Finding the pressure that gives Ru (hcp) a chosen density

For Ru (hcp), which pressure gives a density of 12.600 g/cm³? Within 0.008 g/cm³ is close enough. Calculations with PBEsol in CP2K will tell. Runs are only possible at 0, 1.5, 3 and 4.5 GPa.

A first calculation at 4.5 GPa gives 12.706 g/cm³. So far the value is too high. Since pressure raises the density, the search moves to 1.5 GPa. The result is 12.602 g/cm³. The target is met, so the search finishes.